Searching crystals that contain germanium for a target volume per atom

Here the aim was a volume per atom of 26.48 Å³, within 0.60 Å³, among 14 crystals that contain germanium. Each candidate was calculated in turn at the GFN1-xTB level in tblite.

The table below lists the known mean atomic mass of each candidate.

```
candidate	mean atomic mass (u)
GeSn (P-3m1)	95.7
GeC3 (P-6m2)	27.2
Si3Ge2PbC2 (Cmm2)	57.6
SiGe (P1)	50.4
Si3Ge3Sn4 (Imm2)	77.7
SiGe4Sn5 (Cm)	91.2
Ge4PbC3 (P3m1)	66.7
GeSn3 (P2/m)	107.2
Co2Ni2Si3Ge (Pm)	49.0
GeC (P-6m2)	42.3
SiGeSn2 (Cm)	84.5
Si4Ge3C (Pm)	42.8
Si3Ge (Pmma)	39.2
Ge5PbC6 (P3m1)	53.5
```

The choice of the next candidate was based on earlier results for crystals that contain germanium, in which a higher mean atomic mass mostly accompanies a larger volume per atom.

With Si3Ge2PbC2 as the first candidate, the volume per atom is 17.28 Å³. With the value below the target, we turned to SiGe4Sn5, whose mean atomic mass is higher at 91.2 u, giving 27.98 Å³. Assuming a linear relation between the last two points, the target corresponds to a mean atomic mass of roughly 86.5 u. Among the candidates left, SiGeSn2 is closest at 84.5 u, and it yields 27.77 Å³. Next, Si3Ge3Sn4 was chosen for its lower mean atomic mass of 77.7 u, since the previous value was too high. It yields 26.76 Å³. The target is reached for Si3Ge3Sn4, at 26.76 Å³, after four runs in total.